## Minimum direct gap across a set of crystals that contain germanium

Using SCAN in GPAW, the minimum direct gap of 15 crystals that contain germanium is calculated one candidate at a time until one lies within 0.20 eV of 4.81 eV. The structures used here had been relaxed with PBE in a previous step. Each candidate's mean atomic mass is known beforehand and is given here.

| candidate | structure | mean atomic mass (u) |
|---|---|---|
| ZnGeN2 | R-3m | 41.51 |
| Si7Ge5 | P3m1 | 46.65 |
| GeO2 | rutile | 34.88 |
| ZrHf2GeO8 | P-4m2 | 54.07 |
| SiGeO4 | F-43m | 27.45 |
| TiGeO3 | P4mm | 33.70 |
| MgGeN2 | P3m1 | 31.24 |
| SiGeO4 | P6_3mc | 27.45 |
| Si3Ge | P3m1 | 39.22 |
| GeO2 | I4_1/amd | 34.88 |
| HfGeO4 | P-4m2 | 52.52 |
| Sc2GeTe3Se | Imm2 | 89.19 |
| SiGe | P-3m1 | 50.36 |
| GeO2 | P3_121 | 34.88 |
| TiGe2O6 | C222 | 32.12 |

For crystals that contain germanium, earlier results indicate that the minimum direct gap is mostly smaller where the mean atomic mass is higher. The choice of candidates follows this.

Starting with Sc2GeTe3Se, the result is 0.68 eV. This is too low, so a crystal with a lower mean atomic mass is next: SiGe, with a mean atomic mass of 50.36 u. It gives 0.22 eV. Against the rule of thumb, the value for SiGe departs from the target. The mean atomic mass is therefore only a partial guide, and the search continues. Being below the target, this calls for a lower mean atomic mass. SiGeO4 (P6_3mc), at 27.45 u, gives 4.75 eV. With a result inside the tolerance, this is the crystal sought, found after three runs.